Calculations with GFN1-xTB in tblite were used to find the strain along [001] under uniaxial stress giving Ga3As2P (Cm) a transverse strain of -0.650 %, within 0.070 %. Only the settings -2.4, -1.2, +1.2 and +2.4 % were available for the runs.

The first run, at -2.4 %, gave 0.729 %.

Because a crystal that is stretched in one direction usually shrinks across it and the value so far was too high, the setting +1.2 % was tried next. It gave -0.348 %.

A linear estimate from the last two runs put the target at about +2.2 %. The run was made at +2.4 %, the nearest available, and gave -0.685 %.

That met the target of -0.650 % within the tolerance, so the search stopped.